At what strain along [11-20] under uniaxial stress does Zr3Fe4Sb2 (P-62m) have a density of 7.84 g/cm³, to within 0.01 g/cm³? I find out with calculations in CP2K, using PBE. Only the settings 0, +1.5, +3 and +4.5 % are open to calculation.

At 0 % the result is 7.98 g/cm³.
So far the result is too high. It is known that stretching a crystal usually lowers its density. This points me to +1.5 %, and that run gives 7.94 g/cm³.
The linear estimate through the last two points is +5.3 %. Taking the nearest available setting, +4.5 %, I obtain 7.84 g/cm³.
This is within the tolerance, so I stop here.